# Strain along [100] under uniaxial stress required for a given volume per atom of CsSnIBrCl (P4/mmm)

This memo describes a search for the strain along [100] under uniaxial stress at which CsSnIBrCl (P4/mmm) has a volume per atom of 42.8 Å³, with a tolerance of 0.1 Å³. The calculations use PBE in VASP. Only the following settings can be evaluated: -2.4, -1.2, 0, +1.2 and +2.4 %.

The starting point is 0 %. The result there is 42.5 Å³.

With the result too low, the next setting is chosen on the side indicated by physics: stretching a crystal usually gives it more volume. The run at +2.4 % returns 43.2 Å³.

Using a linear estimate from the last two runs, the target lies at about +1.0 %. The nearest available setting, +1.2 %, gives 42.8 Å³.

This meets the tolerance, and the search is complete after three runs.